Out of 10 crystals that contain indium, the search looks for one with an estimated Vickers hardness of 4.9 GPa ± 0.1 GPa. Each candidate is calculated in turn with PBEsol in the unnamed code. The table below lists, for each candidate, the bulk modulus obtained in earlier calculations.

| candidate | structure | bulk modulus (GPa) |
|---|---|---|
| In2SbAs | P-4m2 | 49 |
| AlGa2In3Sb4P2 | C2 | 54 |
| Al3Ga2InP6 | P3m1 | 82 |
| In3As2P | Cmc2_1 | 58 |
| AlGaInSb3 | P6_3mc | 48 |
| Al2GaInSbAs3 | Cm | 61 |
| GaIn4As2P3 | Imm2 | 64 |
| AlGaIn2As3P | Cm | 66 |
| InN | wurtzite | 136 |
| Al2In4AsP5 | Pmm2 | 71 |

Earlier results for crystals that contain indium show that those with a higher bulk modulus mostly have a higher estimated Vickers hardness. This guides the choice of the next candidate.

Al2In4AsP5 is taken first. Its estimated Vickers hardness comes out as 5.3 GPa. To bring the result down, a crystal with a lower bulk modulus is chosen, namely AlGaIn2As3P at 66 GPa, and it yields 5.2 GPa. As the result exceeds the target, the next candidate should have a lower bulk modulus. Al2GaInSbAs3, with 61 GPa, yields 5.0 GPa. With this result the target of 4.9 GPa is met within the tolerance, and this crystal is therefore the answer.